**Progress on a search of crystals that contain gallium by band gap**

We are looking for a crystal among 11 crystals that contain gallium whose band gap is 1.72 eV, to within 0.20 eV. Each candidate is calculated with r2SCAN+rVV10 in the unnamed plane-wave code, one after the other. Before these calculations, the structures had already been relaxed with r2SCAN. The mean atomic mass is already known for each candidate and is listed in the table below.

```
candidate           mean atomic mass (u)
GaIn3Se4 (Cmmm)                     91.3
GaInAg2Se4 (I-4)                    89.5
AlGaIn2AsP3 (P1)                    61.8
NbGaO4 (C2/m)                       37.8
GaFe3 (Cu3Au type)                  59.3
GaIn2Cu3O6 (C2/m)                   48.8
La2MnGaO6 (R-3)                     49.8
GaCu4Ag2Sn (Amm2)                   82.3
LaGaO3 (R-3c)                       51.3
Al2GaIn2As5 (R3m)                   72.8
AlGa2InSb4 (R3m)                    96.0
```

We let earlier results guide the search. For crystals that contain gallium, those with a higher mean atomic mass have mostly shown a smaller band gap.

We started with La2MnGaO6, which gives 0.00 eV.

That is too low, so the next candidate should have a lower mean atomic mass. We chose NbGaO4, whose mean atomic mass is 37.8 u, and it gives 4.04 eV.

Drawing a straight line through the last two results, we expect the target at a mean atomic mass of roughly 44.7 u. GaIn2Cu3O6, with 48.8 u, is the nearest remaining candidate and gives 0.77 eV.

The search has ended without a match. Taken together, the results so far and the rule that guided the search place the wanted crystal at mean atomic mass between 37.8 u and 48.8 u, but none of the untried candidates falls in that range. The nearest result came from GaIn2Cu3O6, at 0.77 eV.